Target: a volume per atom of 26.87 Å³ (tolerance 0.10 Å³) for MnCdTe2 (P312), adjusted through the share of Cd replaced by Zn. Method: PBE, VASP. Within this data set, the setting takes the values 0, 33.3, 66.7 and 100 % only.

At 100 %, the first calculation yields 24.07 Å³. An end setting was used first and its value is too low. Only one side is left to search, and 66.7 % comes next, with 25.06 Å³. Drawing a straight line through the last two points places the target at about 6 %. The run at 0 %, the nearest available setting, gives 26.93 Å³. This is within the tolerance, and the search ends after three runs.